In this example we had 13 crystals of space group R-3 and wanted to find one with a minimum direct gap of 3.90 eV, within 0.10 eV. We calculated the minimum direct gap with PW91 in VASP, one candidate at a time. Earlier calculations had given us the mean nearest-neighbour distance for each candidate. The table below lists them.

```json
[
  {"candidate": "SnPbB2O6", "mean nearest-neighbour distance (Å)": 1.576},
  {"candidate": "CaPtF6", "mean nearest-neighbour distance (Å)": 2.005},
  {"candidate": "CaSnB2O6", "mean nearest-neighbour distance (Å)": 1.557},
  {"candidate": "SrSnB2O6", "mean nearest-neighbour distance (Å)": 1.573},
  {"candidate": "MgSnB2O6", "mean nearest-neighbour distance (Å)": 1.531},
  {"candidate": "C", "mean nearest-neighbour distance (Å)": 1.496},
  {"candidate": "CdPtF6", "mean nearest-neighbour distance (Å)": 2.007},
  {"candidate": "MgSiO3", "mean nearest-neighbour distance (Å)": 1.828},
  {"candidate": "MgTiO3", "mean nearest-neighbour distance (Å)": 1.914},
  {"candidate": "LiNbF6", "mean nearest-neighbour distance (Å)": 1.934},
  {"candidate": "MgSnO3", "mean nearest-neighbour distance (Å)": 2.065},
  {"candidate": "BaSnB2O6", "mean nearest-neighbour distance (Å)": 1.590},
  {"candidate": "ZnPtF6", "mean nearest-neighbour distance (Å)": 1.983}
]
```

Among crystals of space group R-3, a larger mean nearest-neighbour distance had mostly gone together with a smaller minimum direct gap in earlier results. This pattern helped us decide which candidate to try.

Our first calculation was for C, which gave 4.71 eV.

The result was above the target. We therefore picked BaSnB2O6, with a larger mean nearest-neighbour distance of 1.590 Å, and got 3.90 eV.

We found our crystal: BaSnB2O6, with 3.90 eV. In total we made two runs.